# Which biaxial strain in the (0001) plane gives the target maximum zone-centre phonon frequency without LO shift for C (P6_3/mmc)

I wanted to find the biaxial strain in the (0001) plane at which C (P6_3/mmc) had a maximum zone-centre phonon frequency without LO shift of 1573.7 cm⁻¹, to within 6.0 cm⁻¹, and ran r2SCAN+rVV10 calculations in VASP to find it. Only the settings -1, -0.5, 0, +0.5 and +1 % were available for runs, so I could not check anything in between.

My first run was at 0 %. It gave 1603.8 cm⁻¹. Too high, and one point was not enough to know the direction. A second run at +0.5 % gave 1574.8 cm⁻¹. With that run inside the tolerance, the search was complete after two runs.